On the biaxial strain in the (001) plane required for a specified volume per atom in Ga3InSbN3 (Cm)

The question considered here is which biaxial strain in the (001) plane brings the volume per atom of Ga3InSbN3 (Cm) to 18.710 Å³, to within 0.040 Å³. It is answered by calculations in SevenNet with SevenNet-l3i5. Runs were possible at -2.4, -1.2, 0, +1.2 and +2.4 % only, and the discussion below is confined to these settings.

The first calculation, at 0 %, gives 19.111 Å³. At −1.2 %, the calculation gives 18.913 Å³. This setting was selected because the preceding value was too high and because stretching a crystal usually gives it more volume. Drawing a straight line through the two most recent results, the target would be met at approximately −2.4 %. The calculation is therefore made at −2.4 %, the nearest available setting, and gives 18.713 Å³. The result agrees with the target of 18.710 Å³ to within the tolerance, so no further runs are required.